Among 11 crystals that contain sulfur, we seek one with a minimum direct gap of 2.60 eV, allowing a deviation of 0.10 eV. Each candidate is calculated separately with GLLB-SC, using GPAW. The calculations start from crystal structures that had previously been relaxed with PBEsol. The following table lists the candidates together with their mean atomic masses, which were available beforehand.

| candidate | mean atomic mass (u) |
|---|---|
| Li2S (antifluorite) | 15.31 |
| BaPbS2 (R-3m) | 102.16 |
| Be3CdSe3S (R3m) | 51.05 |
| CuSbS2 (Pnma) | 62.36 |
| CdZnS2 (P6_3mc) | 60.48 |
| RbKS3 (Cmc2_1) | 44.15 |
| Zn3Sb2S2Cl8 (C2/m) | 52.49 |
| CdPbS2 (P-4m2) | 95.93 |
| ZnAl2S4 (spinel) | 35.37 |
| Mg3Pb3Se2S4 (Cm) | 81.72 |
| Be3CdSeS3 (P3m1) | 39.32 |

For crystals that contain sulfur, earlier results show that the mean atomic mass and the minimum direct gap mostly move in opposite directions, with a higher mean atomic mass usually meaning a smaller minimum direct gap. This pattern guided which candidates were tried.

Calculating Li2S first yields a minimum direct gap of 7.04 eV. Since the value lies above the target, the search moves to a higher mean atomic mass and takes CdPbS2 (95.93 u), which yields 2.54 eV. This crystal is the one that was looked for, and the search stopped here.